## Matching a wanted formation energy within crystals that contain selenium

Among 11 crystals that contain selenium, find one with a formation energy of -0.34 eV/atom (tolerance 0.02 eV/atom). Calculations: PBEsol in the unnamed plane-wave code, one candidate per run. For all candidates the mean atomic mass is known already:

| candidate | mean atomic mass (u) |
|---|---|
| ZnBe2Cd3Se6 (P1) | 75 |
| In2CuPSe2 (I-4m2) | 80 |
| SnPb3Se4 (C2/m) | 132 |
| AlSe (I4/mmm) | 53 |
| Y2Cu2SeSO2 (Imma) | 56 |
| Zn2Pb2Te3Se (Pmmm) | 126 |
| Hg5Te2Se3 (R3m) | 150 |
| BeCd4Te4Se (R3m) | 105 |
| Sn3PbSe4 (Pm-3m) | 110 |
| Cd6SeS5 (P-62m) | 76 |
| CaGe3Se2S2 (P4/mmm) | 60 |

For crystals that contain selenium, previous calculations show mean atomic mass and formation energy mostly rising together: a higher mean atomic mass, a higher formation energy. The choice follows from that.

1. Starting with Cd6SeS5: -0.50 eV/atom.
2. Too low. A higher mean atomic mass should help, so the next candidate is In2CuPSe2, with a mean atomic mass of 80 u. It gives -0.34 eV/atom.

This hits the target: In2CuPSe2 at -0.34 eV/atom, after two runs in total.